### Searching among crystals of two elements for a chosen Debye temperature

Which of 16 crystals of two elements has a Debye temperature of 524.45 K, within 30.00 K? To answer this, the Debye temperature of one candidate after another is calculated with PET-OMAD-S in UPET 0.3.1. For each candidate, the mean nearest-neighbour distance has been computed before. The following table lists these values.

| candidate | mean nearest-neighbour distance (Å) |
|---|---|
| NaF (rock salt) | 2.3239 |
| MgO (rock salt) | 2.1092 |
| Mg2Si (antifluorite) | 2.7377 |
| HfZn3 (Cu3Au type) | 2.8195 |
| SrSi2 (R-3m) | 2.6951 |
| VN (NiAs type) | 2.0464 |
| MoC (WC type) | 2.1812 |
| NbSb2 (C2/m) | 2.8402 |
| W3Mo5 (C2) | 2.7135 |
| VPd (P4/mmm) | 2.6497 |
| Be5Co (F-43m) | 2.1424 |
| Si3Ge (P3m1) | 2.3660 |
| NaPt2 (cubic Laves) | 2.7960 |
| AgPb3 (Cu3Au type) | 3.3573 |
| CaPd2 (cubic Laves) | 2.8439 |
| Si7Ge (P-4m2) | 2.3587 |

Earlier results for crystals of two elements show that those with a larger mean nearest-neighbour distance mostly have a lower Debye temperature. This trend guides the choice of the next candidate.

1. We begin with AgPb3, for which the calculation gives 93.90 K.
2. Since the last result is too low, Mg2Si is chosen next for its smaller mean nearest-neighbour distance of 2.7377 Å. The calculation gives 535.71 K.

Its result matches the target of 524.45 K within the tolerance, so the search stops after two runs with this crystal.